Among 12 crystals that contain cobalt, we want one whose Debye temperature comes to 576.98 K, within 10.00 K. Calculations run one candidate at a time with MACE-MPA-0 in MACE.

Earlier calculations give the mean nearest-neighbour distance of each candidate, listed below.

```
candidate              mean nearest-neighbour distance (Å)
TaCo2Ru (P4/mmm)                                    2.6404
Ta3Nb3Co4Cu2 (I4/mmm)                               2.6829
CoNiS2 (P-3m1)                                      2.3366
Co4NiSi10 (R-3m)                                    2.3129
Co2NiPtB4 (Pm)                                      1.9808
Co2AgW (P4/mmm)                                     2.6136
Co2NiRh (R-3m)                                      2.5282
Co3Cu2 (Immm)                                       2.4488
NbAlCoPt (Pmmm)                                     2.6232
AlCo3C (Pm-3m)                                      2.0134
CrFe2Co2Ni7 (P-4m2)                                 2.4969
Al3Co (R-3m)                                        2.5309
```

For crystals that contain cobalt, earlier calculations suggest that the mean nearest-neighbour distance and the Debye temperature tend to move in opposite directions: a larger mean nearest-neighbour distance mostly means a lower Debye temperature. That guides which candidate to try. Our first calculation is for Co4NiSi10 and gives 532.60 K. Below the target. AlCo3C has a smaller mean nearest-neighbour distance, 2.0134 Å, and gives 578.81 K. This crystal meets the requirement, which finishes the search after two runs.